### A computational search of films with (11-20) faces for a specified surface energy

Which of 12 films with (11-20) faces has a surface energy of 2.994 J/m², within 0.080 J/m²? We calculate the surface energy one candidate at a time with SevenNet-l3i5 in SevenNet 0.13.0.

The candidates and their mean nearest-neighbour distance, as obtained in earlier calculations, are:

```
candidate          crystal structure    film  mean nearest-neighbour distance (Å)
TiTaAlC(11-20)                 P-3m1   7.7 Å                                2.258
SrCa4S5(11-20)                  R-3m   6.1 Å                                2.814
SrCa3O4(11-20)                  R-3m   3.4 Å                                2.191
KYF4(11-20)                     R-3m   4.0 Å                                2.237
Al3NiPt(11-20)                  P3m1   8.3 Å                                2.488
GaP(11-20)                  wurtzite   5.8 Å                                2.344
NbVC(11-20)                     P3m1   7.5 Å                                2.015
ThAl2(11-20)                  P6/mmm   8.8 Å                                2.796
Cs2O(11-20)                     R-3m   4.1 Å                                2.644
Cs2PtI3Cl3(11-20)                R3m  12.1 Å                                2.752
TaNb3N4(11-20)                 P-6m2   6.0 Å                                2.105
ZrHfN2(11-20)                  P-6m2   7.9 Å                                2.167
```

Earlier results for films with (11-20) faces show that a larger mean nearest-neighbour distance mostly goes with a lower surface energy, which guides the choice of candidates.

1. The search begins with SrCa3O4(11-20). Its calculated surface energy is 0.991 J/m².
2. Since the value lies below the target, we choose NbVC(11-20), a crystal with a smaller mean nearest-neighbour distance (2.015 Å). It returns 2.955 J/m².

The search concludes with this crystal, which matches the target.